### NiRu (R-3m): reaching a target mean nearest-neighbour distance by varying the thickness of a film with (11-20) faces

Question: at which thickness of a film with (11-20) faces does the mean nearest-neighbour distance of NiRu (R-3m) reach 2.4065 Å, within 0.0030 Å? Calculations with WC in SIESTA answer it. Runs are available only at 3.9, 5.2, 6.6 and 7.9 Å.

The search starts at 6.6 Å. The result is 2.4604 Å. The value is above the target. With one run the direction is not known, so the second run is at 3.9 Å. Result: 2.4063 Å. This meets the target of 2.4065 Å. No further runs.